**Solution: picking one of the crystals that contain copper with a set net spin moment per atom**

Problem: which of 11 crystals that contain copper has a net spin moment per atom of 0.16 μB, within 0.04 μB? The net spin moment per atom is calculated with PBE in CP2K 2026.2, one candidate at a time. Given data: the mean nearest-neighbour distance of every candidate, taken from earlier calculations.

```
candidate	structure	mean nearest-neighbour distance (Å)
Al2CoCu	P4mm	2.475
CuClF	half-Heusler	2.445
MnCuSb	half-Heusler	2.662
InCuF4	R-3m	2.236
Al2CoCu	P4/mmm	2.503
CdCuSn2O6	R3	2.106
AlCoCu2	P4mm	2.462
MnAlCoCu	P4mm	2.516
TiCu	CsCl type	2.679
MgCuO2	R-3m	2.137
Al2CoCu2	R3m	2.523
```

Guide for the choice: in earlier results for crystals that contain copper, the net spin moment per atom is mostly larger where the mean nearest-neighbour distance is larger. For AlCoCu2, the first candidate, the calculation gives 0.09 μB. Since the value is too low, the search moves to a larger mean nearest-neighbour distance. The choice is Al2CoCu (P4/mmm) (2.503 Å), which gives 0.13 μB. Match found. The search is complete after two runs.